Among 10 crystals that contain antimony, a crystal with a mean nearest-neighbour distance of 2.65 Å, within 0.03 Å, was sought. Candidates were calculated one after another with PBEsol in VASP.

The mean atomic mass of each candidate was already known and is listed in the following table.

```
candidate	mean atomic mass (u)
Sr3LiSbO6 (R-3c)	44.32
Ga5Sb2As2P (R3m)	77.30
Na2NbSbO6 (P4/mmm)	35.66
In6Sb5As (Pm)	114.39
Al2Ga5Sb4P3 (R3m)	70.18
In4SbN3 (P-43m)	77.88
TiIrSb (half-Heusler)	120.62
AlGa3SbPN2 (Cm)	52.11
In5Ni3Sn3Sb (Amm2)	102.34
Tl2BiSbS4 (C2/m)	108.47
```

Among crystals that contain antimony, earlier results had shown that a higher mean atomic mass was mostly accompanied by a larger mean nearest-neighbour distance. I used this to choose the next candidate.

First, Tl2BiSbS4 was calculated, with a result of 2.86 Å. As the result lay above the target, In4SbN3 was taken next for its lower mean atomic mass of 77.88 u, and it gave 2.29 Å. The last two results, joined by a straight line, pointed to a mean atomic mass of about 97.20 u. The nearest remaining candidate, In5Ni3Sn3Sb with 102.34 u, gave 2.66 Å. It was thus the crystal the search had aimed at, and no further candidates were examined.